Goal: among 11 crystals of four elements, one with a formation energy of -2.32 eV/atom, within 0.10 eV/atom. I run vdW-DF-C09 in SIESTA on the candidates one after the other. I collected the volume per atom of the candidates from earlier calculations:

```
candidate,structure,volume per atom (Å³)
Au2HgSnSe4,I-42m,27.81
GaSbTe2Se,R3m,27.55
Al3In3P2N4,Cm,15.81
GeBiSbSe4,I-4m2,27.22
AlInTeSe2,R3m,25.17
NbV2RuO8,C2/m,10.27
Ga2In4Sb5N,P3m1,29.94
Sr2ZrHfO6,P4/mmm,13.96
Mg3ZnGe2O8,R-3m,10.34
ScGeSbS4,R3m,21.68
GaIn2AsP2,I-4m2,24.97
```

From what I have seen before for crystals of four elements, the volume per atom and the formation energy tend to rise together. I pick candidates on that basis.

For Ga2In4Sb5N, the first candidate, the result is 0.06 eV/atom.

The result is above the target, so I picked Al3In3P2N4, with a smaller volume per atom of 15.81 Å³. Result: -0.55 eV/atom.

Too high. I moved to NbV2RuO8, whose volume per atom is smaller (10.27 Å³), and got -2.50 eV/atom.

Linear estimate: volume per atom about 10.78 Å³. Nearest remaining: Mg3ZnGe2O8, 10.34 Å³. Result: -2.32 eV/atom.

Good enough: this crystal meets the target, and it took four runs.